Among 11 crystals with the cubic perovskite structure, the goal is an effective hole mass of 0.651 mₑ, within 0.050 mₑ. Candidates are calculated individually with LAK using VASP 6.6.1. The band gap values below come from earlier calculations, one for each candidate.

| candidate | band gap (eV) |
|---|---|
| CsPbBr3 | 2.39 |
| KPbCl3 | 2.86 |
| CsSrH3 | 3.34 |
| SrHfS3 | 1.28 |
| CsSnBr3 | 0.98 |
| CsCaBr3 | 5.19 |
| CsGeBr3 | 0.99 |
| BaZrO3 | 3.79 |
| SrHfSe3 | 0.79 |
| CsCaH3 | 3.80 |
| CsBaH3 | 2.57 |

To choose the next candidate, it helps that for crystals with the cubic perovskite structure a larger band gap has mostly gone with a larger effective hole mass in earlier results. The first candidate is SrHfSe3, with an effective hole mass of 0.526 mₑ. Since the result is too low, I moved to a crystal with a larger band gap, namely SrHfS3 (1.28 eV), which gives 0.648 mₑ. This crystal matches the target within tolerance, which ends the search.